# Search over share of S replaced by Se for a set band gap of NaLiS2 (P3m1)

The question is which share of S replaced by Se brings the band gap of NaLiS2 (P3m1) to 0.451 eV, within 0.040 eV. Calculations with PBE in Quantum ESPRESSO answer it. The available settings are 0, 25, 50, 75 and 100 %. No others can be run.

First setting: 0 %. Result: 1.125 eV. The first setting lay at the edge of the range. The resulting value was too high. The search could only continue in one direction. It continued with 50 %. The value there is 0.623 eV.

The linear estimate from the last two runs is about 67 %. The closest setting on offer is 75 %. The result is 0.458 eV. This run, at 75 %, hits the target with 0.458 eV.